Which of the crystals of space group Cm has the wanted maximum zone-centre phonon frequency without LO shift

We search 11 crystals of space group Cm for one with a maximum zone-centre phonon frequency without LO shift of 562 cm⁻¹, within 10 cm⁻¹. Each candidate is calculated separately with MACE-MPA-0+D3(BJ) in MACE.

Here is the bulk modulus of each candidate, taken from earlier calculations.

| candidate | bulk modulus (GPa) |
|---|---|
| Al6GaP7 | 99.2 |
| GeSnBi4Se8 | 42.9 |
| Ga2TeSe | 28.6 |
| Y7AlN8 | 115.7 |
| Ga3TeSe2 | 34.0 |
| Mg2Zn3CdO6 | 121.8 |
| Ga4TeSeS2 | 32.5 |
| Ga6SbAsP4 | 79.0 |
| AlGa3In2N6 | 153.4 |
| Bi2Sb4Te9 | 38.1 |
| In8Se7S | 26.7 |

For crystals of space group Cm, those with a higher bulk modulus mostly have a higher maximum zone-centre phonon frequency without LO shift. We use this to choose the next candidate. The first candidate is Bi2Sb4Te9. Its maximum zone-centre phonon frequency without LO shift comes out as 171 cm⁻¹. The value is below the target. We move to a higher bulk modulus and try AlGa3In2N6 (153.4 GPa), which gives 705 cm⁻¹. A line through the last two points suggests a bulk modulus of roughly 122.5 GPa. Among those left, Mg2Zn3CdO6 is closest at 121.8 GPa and gives 567 cm⁻¹. This is the crystal we wanted. We stop here.